The question is at which biaxial strain in the (001) plane the density of Al2Cu (I4/mcm) reaches 4.35 g/cm³, within 0.01 g/cm³. Calculations with PBEsol in GPAW answer it. No runs can be made at settings other than 0, +1, +2 and +3 %.

A first run at 0 % gives 4.47 g/cm³. The last result was too high. It follows from physics that stretching a crystal usually lowers its density. The search accordingly proceeds to +2 %. The run gives 4.35 g/cm³. The setting +2 % gives 4.35 g/cm³. The target is met after two runs.